Goal: find the biaxial strain in the (0001) plane at which Al3Co2Ni2 (R-3m) has a mean nearest-neighbour distance of 2.4614 Å, give or take 0.0005 Å. Method: PET-OMat-S in UPET 0.3.1. The runs are limited to the following settings: -1.2, 0, +1.2 and +2.4 %.

The first calculation, at 0 %, gives 2.4640 Å. The value so far is too high. Since stretching a crystal usually moves its atoms apart, the next run goes to -1.2 %, which gives 2.4614 Å. Good enough. The search ends here, after two runs in total.